The goal is a density of 8.090 g/cm³ for VW2Si6 (Immm), give or take 0.004 g/cm³. The question is what strain along [100] under uniaxial stress gets there. We use MACE-MPA-0 calculations in MACE to find out. Runs were possible at a fixed set of settings only. These were -0.8, 0, +0.8 and +1.6 %.

At 0 %, the calculation gives 8.119 g/cm³. It is known that stretching a crystal usually lowers its density. With the value too high, the search turns to +1.6 %. The result there is 8.058 g/cm³. A linear estimate from the last two results points to about +0.76 %. We run the closest setting, +0.8 %, and get 8.088 g/cm³. That meets the target of 8.090 g/cm³, so the search is over.